Matching a wanted minimum direct gap within films that contain selenium

Target: minimum direct gap of 1.75 eV ± 0.07 eV among 12 films that contain selenium. Candidates are calculated one by one with r2SCAN in VASP 6.6.1.

The table lists the mean nearest-neighbour distance of each candidate, taken from earlier calculations.

```
candidate	crystal structure	film	mean nearest-neighbour distance (Å)
Cd5SeS4(100)	Imm2	6.2 Å	2.5035
InCuSe2(110)	I-42d	4.1 Å	2.4378
Cd2TeSe(100)	Pmn2_1	4.5 Å	2.6356
Pb3TeSe2(110)	P2/m	7.6 Å	2.8790
SnSe(110)	rock salt	8.4 Å	2.7657
Zn5Te4Se(010)	Cm	4.2 Å	2.4961
AlCdAsSe(11-20)	R3m	6.2 Å	2.4499
ZnSe(10-10)	P6_3mc	3.5 Å	2.3669
Sn2TeSe(11-20)	R-3m	4.3 Å	2.8042
MgZnSeS(11-20)	R3m	8.0 Å	2.3454
HgSe(110)	zinc blende	4.3 Å	2.5907
Pb2SeS(110)	P4/mmm	6.0 Å	2.7159
```

In earlier results for films that contain selenium, mean nearest-neighbour distance and minimum direct gap mostly move in opposite directions: a larger mean nearest-neighbour distance goes with a smaller minimum direct gap. The next candidate is chosen on that basis.

HgSe(110) is calculated first and gives 1.37 eV. Too low, so a crystal with a smaller mean nearest-neighbour distance is next: Zn5Te4Se(010) (mean nearest-neighbour distance 2.4961 Å). It gives 2.88 eV. A linear estimate puts the target at a mean nearest-neighbour distance of about 2.5669 Å. Cd5SeS4(100) comes nearest with 2.5035 Å and yields 2.09 eV. Outcome of the search: no match. By the guiding rule and the data, the wanted mean nearest-neighbour distance lies between 2.5035 Å and 2.5907 Å, and no untried candidate has a value between these two. Runs made: three runs. Closest value: 2.09 eV, for Cd5SeS4(100).